At which biaxial strain in the (100) plane does the density of Sr2HfTiO6 (P4/mmm) come to 6.51 g/cm³, within 0.01 g/cm³? This is determined here by calculations with PBEsol, carried out in VASP 6.6.1. Only the settings -1.5, -1, -0.5 and 0 % were available for the runs.

The first run, at 0 %, gives 6.46 g/cm³. At this point the result is too low. It is known that stretching a crystal usually lowers its density. This points the search toward -1 %, where the value is 6.55 g/cm³.

A linear estimate from the last two results places the target near -0.56 %, so the next run is at -0.5 %, the closest available setting. It yields 6.51 g/cm³. The result lies within the tolerance, and the search is complete after three runs.